Among 10 crystals of space group Pm, one is sought with an effective electron mass of 0.297 mₑ, within 0.010 mₑ. Since each effective electron mass must be calculated with GLLB-SC in GPAW, the candidates are taken one by one. The crystal structures had been relaxed with PBEsol before these calculations.

For each candidate, the minimum direct gap has already been calculated. These values are collected in the following table.

```
candidate   minimum direct gap (eV)
Mg4ZnCdAs4                      1.2
Al2GaInSe6                      2.0
GeSn5N8                         1.4
Si2Ge3SnN8                      3.8
Ga3AlN4                         3.9
Cd4SeS3                         2.1
Si3Ge3N8                        5.3
Hf2GeN4                         2.8
SiGeSnN4                        3.1
AlGaInB5N8                      4.1
```

Earlier results for crystals of space group Pm show that those with a larger minimum direct gap mostly have a larger effective electron mass. This guides the choice of the next candidate.

We begin with Si3Ge3N8, which gives 0.370 mₑ.

This is too high, so a crystal with a smaller minimum direct gap is chosen next: AlGaInB5N8, with a minimum direct gap of 4.1 eV. It gives 0.669 mₑ.

Against expectation, the result for AlGaInB5N8 is further from the target than before. Other factors besides the minimum direct gap must play a role. We continue. Since the value lies above the target, GeSn5N8 follows, with its smaller minimum direct gap of 1.4 eV. It yields 0.153 mₑ.

According to a straight line through the last two points, the target lies at a minimum direct gap of about 2.2 eV. The remaining candidate closest to this is Cd4SeS3 (2.1 eV), giving 0.154 mₑ.

The value is below the target, which points to a larger minimum direct gap. Accordingly, SiGeSnN4 (minimum direct gap 3.1 eV) is calculated and gives 0.294 mₑ.

With this value the target of 0.297 mₑ is met within the tolerance, and this crystal is taken as the one sought.